### Effect of biaxial strain in the (0001) plane on the volume per atom of W3MoSe4S4 (P3m1)

The aim is to find the biaxial strain in the (0001) plane at which the volume per atom of W3MoSe4S4 (P3m1) reaches 18.36 Å³, within 0.06 Å³. This is determined by calculations with PBE+D3(BJ) in GPAW. Results may be obtained at -3, -2, -1 and 0 %, but not at intermediate or other settings.

At −2 %, the first run yields 17.91 Å³. At this stage the result was too low. It is known that stretching a crystal usually gives it more volume. Accordingly, the search moved to −1 %, where the calculated value was 18.22 Å³.

The direction was correct, though the step was too small. At 0 %, further along, the result is 18.52 Å³. The search ended without a matching setting. The results for −1 % and 0 %, adjacent among the available settings, bracket the target of 18.36 Å³, yet both lie outside the tolerance. The nearest result, 18.22 Å³, belongs to −1 %, and a straight line between the two results reaches the target at approximately −0.5 %.